For MoP (P6_3/mmc), the question is which strain along [1-100] under uniaxial stress gives a density of 7.58 g/cm³, within 0.01 g/cm³. Calculations with PET-OMAD-S, run in UPET, are used to answer it. Calculations are available only at the following settings: -3, -1.5, 0, +1.5 and +3 %.

A first calculation at 0 % yields 7.48 g/cm³. The value so far is too low. Since stretching a crystal usually lowers its density, the next setting to try is -3 %, which gives 7.58 g/cm³. This is close enough to 7.58 g/cm³ to stop, after two runs in total.